Our question is this: which pressure brings the lattice parameter c of MgSn5O6 (Cm) to 6.6925 Å, to within 0.0300 Å? To find out, we run calculations with SevenNet-l3i5+D3(BJ) in SevenNet. One practical point before we go on: calculations can be done only at 0, 3, 6 and 9 GPa.

We start at 0 GPa and get 7.1979 Å. Our result is too high, so we need to move the setting. We know that pressure usually shortens the lattice parameters. That points us to 6 GPa, which gives 6.7962 Å. We moved in the right direction, but not far enough yet. The next run is at 9 GPa, and it gives 6.6832 Å. That is close enough to the target of 6.6925 Å, so the search stops here after three runs.